The question is which of 9 crystals that contain gallium has a mean nearest-neighbour distance of 1.93 Å, within 0.03 Å. The mean nearest-neighbour distance was calculated for one candidate at a time, with PET-OMat-S in UPET 0.3.1.

For guidance, the table gives the known mean atomic mass of every candidate.

```
candidate	structure	mean atomic mass (u)
SrGa2Te4	Cccm	105.4
YAlGaN3	Imm2	37.9
Sc2GaBN4	Pm	28.3
Ga3Sb3As2N4	Cm	65.0
GaAl3N4	P3m1	25.8
Ga2FeS4	P-42m	46.2
Ga4SbAs2P	R3m	72.7
AlGaIn2N4	P222_1	47.8
GaP	rock salt	50.3
```

The choice of the next candidate is guided by earlier results for crystals that contain gallium, in which a higher mean atomic mass mostly coincided with a larger mean nearest-neighbour distance.

The calculation for AlGaIn2N4, the first candidate, gives 2.00 Å. That is too high, so the next candidate should have a lower mean atomic mass: Ga2FeS4, at 46.2 u. It gave 2.32 Å. For Ga2FeS4, the outcome departed from the target instead of approaching it, indicating that the mean atomic mass is only a rough guide. Since the result is above the target, I chose a crystal with a lower mean atomic mass, namely GaAl3N4 (25.8 u), which gave 1.91 Å. This crystal is therefore the one that was sought.